# A search for a set band gap across crystals that contain barium

The task is to find which of 9 crystals that contain barium has a band gap of 2.6 eV, within 0.1 eV. We calculate the band gap one candidate at a time with LDA in GPAW 26.7.0. We already know the formation energy of each candidate from earlier calculations, listed here.

```
candidate	formation energy (eV/atom)
BaRh2Ge2 (I4/mmm)	-0.7725
Ba2TiSnO6 (P4/mmm)	-3.0312
BaCdAsF (P4/nmm)	-1.9530
BaSrTiSnO6 (F-43m)	-3.0424
Ba6SnPbO2 (P4/mmm)	-1.5607
BaSrCu2Ge6 (Amm2)	-0.4085
BaAl2C2 (P-3m1)	-0.0082
Ba2HfTiO6 (Fm-3m)	-3.5960
Ba2ZnMoO6 (Fm-3m)	-2.7157
```

Within crystals that contain barium, a higher formation energy mostly means a smaller band gap, as earlier results show. This trend steers the selection.

First, Ba2ZnMoO6 yields 2.2 eV.

The value undershoots, so we select Ba2TiSnO6, whose formation energy of −3.0312 eV/atom is lower. This gives 2.6 eV.

That value meets the target, which identifies this crystal and ends the search.